Which of 17 crystals that contain cobalt has a density of 5.0 g/cm³, within 0.1 g/cm³? We calculate the density for one candidate at a time, using PBEsol in SIESTA.

For each candidate, the mean atomic mass is known in advance. The values are listed here.

```
candidate         structure  mean atomic mass (u)
CoSi2              fluorite                 38.37
InCo2As                P2_1                 76.90
YVCoAu                 Amm2                 98.94
Ti2CoNiPd2Si2            Pm                 60.30
CoNi3Ge4                 Pm                 65.69
LaTiCoAu               Amm2                110.67
CoAuSn8                C222                120.56
Zr4CoHg                I422                104.07
Nb4CoSi              P4/mcc                 76.44
AlCoCu         half-Heusler                 49.82
Al4Co3Ni                 R3                 42.93
ZnCo2Si              P4/mmm                 52.83
Al4CoNi2Ag             Pmmm                 49.01
MnCoNi                 P3m1                 57.52
AlCoW                P3_112                 89.92
BaCo2Bi2O            P4/mmm                114.86
TiCo2Ni              P4/mmm                 56.11
```

Among crystals that contain cobalt, a higher mean atomic mass mostly goes with a higher density. This is known from earlier results. It guided my choice.

We start with Al4CoNi2Ag. The result is 6.4 g/cm³. The value is too high, so the next crystal needs a lower mean atomic mass. We try CoSi2 (38.37 u) and get 5.0 g/cm³. It meets the target within the tolerance. The search needed two runs to find this crystal.